## Tuning the volume per atom of Al3Ga3P4N2 (Cm) through the biaxial strain in the (010) plane

At which biaxial strain in the (010) plane does the volume per atom of Al3Ga3P4N2 (Cm) reach 16.98 Å³, within 0.03 Å³? We answer this with SevenNet-0+D3(BJ) calculations in SevenNet. The calculations are limited to a fixed set of settings, namely -1.6, -0.8, 0, +0.8 and +1.6 %.

The first run, at 0 %, gives 17.26 Å³. It is well established that stretching a crystal usually gives it more volume. With the current value too high, the sensible next choice is -1.6 %, and it yields 17.00 Å³. This meets the tolerance, and the search ends here, having taken two runs in total.